### Sifting through lead-doped crystals that contain sulfur for a given change in volume per atom

There are 14 lead-doped crystals that contain sulfur to choose from, and the target is a change in volume per atom of 1.200 %, within 0.100 %. Each candidate gets its own PBE+D3(BJ) calculation in VASP 6.6.1.

Previous calculations supply the distance to the site's neighbours for all of the candidates, collected here.

```
candidate,crystal structure,defect,mean distance to neighbours (Å)
BiSCl,Pnma,"Pb-doped, cell of 24 atoms",2.869
Sb2SeSI2,P2_1/m,"Pb-doped, cell of 24 atoms",2.885
BiSb3Te4S2,Cm,"Pb-doped, cell of 30 atoms",2.950
GaIn3Se2S2,P3m1,"Pb-doped, −3% biaxial strain in the (0001) plane, cell of 32 atoms",3.043
GaIn3S4,P3m1,"Pb-doped, cell of 32 atoms",2.762
GaInS2,P6_3mc,"Pb-doped, cell of 32 atoms",2.700
In6Te3Se2S,P3m1,"Pb-doped, cell of 48 atoms",2.889
Ga3InSe3S,P3m1,"Pb-doped, cell of 32 atoms",2.773
BiSBr,Pnma,"Pb-doped, cell of 24 atoms",2.906
GaS,P6_3/mmc,"Pb-doped, +1% biaxial strain in the (0001) plane, cell of 32 atoms",2.674
GaInSeS,P3m1,"Pb-doped, cell of 32 atoms",2.727
BiSbTe2S,R3m,"Pb-doped, cell of 35 atoms",3.058
BiSbS3,Cm,"Pb-doped, cell of 30 atoms",2.761
LiTi3S6,P-3m1,"Pb-doped, cell of 30 atoms",2.674
```

A useful pattern holds for lead-doped crystals that contain sulfur in earlier results: a larger distance to the site's neighbours mostly comes with a smaller change in volume per atom.

The first candidate is Pb-doped BiSb3Te4S2, and its change in volume per atom comes out as 0.607 %. Below the target, then. Next in line is Pb-doped In6Te3Se2S, chosen for its smaller distance to the site's neighbours of 2.889 Å, and it gives 0.877 %. By a linear estimate from the last two results, the target lies near a distance to the site's neighbours of 2.816 Å. The closest remaining candidate is Pb-doped Ga3InSe3S, at 2.773 Å, which yields 1.178 %. This is the crystal the search was looking for, found after three runs.